The target here is a density of 6.35 g/cm³ for MnTe (NiAs type), accepted within 0.01 g/cm³. Runs at different values of the biaxial strain in the (0001) plane are calculated with PBE in VASP 6.6.1 until one meets it. Calculations are possible at 0, +0.8, +1.6 and +2.4 %. Settings in between these values are not covered.

The first run, at 0 %, gives 6.46 g/cm³. The current result is too high. Since stretching a crystal usually lowers its density, the next setting is chosen on the side that corrects this, which is +0.8 %. It gives 6.40 g/cm³. A linear estimate from the last two results places the target near +1.47 %. The next run is therefore at +1.6 %, the closest setting available, and it gives 6.35 g/cm³. This value matches 6.35 g/cm³ within the tolerance, which ends the search.